**Data for crystals of space group R-3m: locating a given minimum direct gap**

Among 14 crystals of space group R-3m, one with a minimum direct gap of 2.791 eV is wanted, to within 0.100 eV. The minimum direct gap is obtained for each candidate in turn with r2SCAN+D3(BJ), using VASP. Earlier calculations provide the mean nearest-neighbour distance of every candidate, as listed in the following table.

| candidate | mean nearest-neighbour distance (Å) |
|---|---|
| PdPt3S8 | 2.3825 |
| BTe | 1.9876 |
| BeTe | 2.4500 |
| MgTe | 2.7792 |
| SnSe2 | 2.7120 |
| ZrSe2 | 2.6900 |
| Sb2Te2Se | 2.9820 |
| BS | 1.8200 |
| AlTe | 2.6075 |
| La2GeCl2 | 2.9740 |
| ZnGa2S4 | 2.2694 |
| ZrNCl | 2.3363 |
| BSe | 1.8848 |
| Bi2Te3 | 3.0997 |

For crystals of space group R-3m, previous results indicate that the mean nearest-neighbour distance and the minimum direct gap tend to move in opposite directions, a larger mean nearest-neighbour distance mostly accompanying a smaller minimum direct gap. The next candidate is chosen with this in mind.

For ZrNCl, the first candidate, the minimum direct gap comes out at 2.459 eV. Too low, so the search moves to a smaller mean nearest-neighbour distance. ZnGa2S4, at 2.2694 Å, yields 1.707 eV. The value for ZnGa2S4 departs from the target, contrary to expectation from its mean nearest-neighbour distance. Other factors play a part, and the search proceeds. Since the result falls short of the target, BS is chosen next for its smaller mean nearest-neighbour distance of 1.8200 Å. Its value is 3.396 eV. On a straight line through the two latest results, the target corresponds to a mean nearest-neighbour distance of about 1.9810 Å. Among the remaining candidates BTe is nearest, with 1.9876 Å. Its value is 2.698 eV. This crystal matches the target within the tolerance and is the one sought.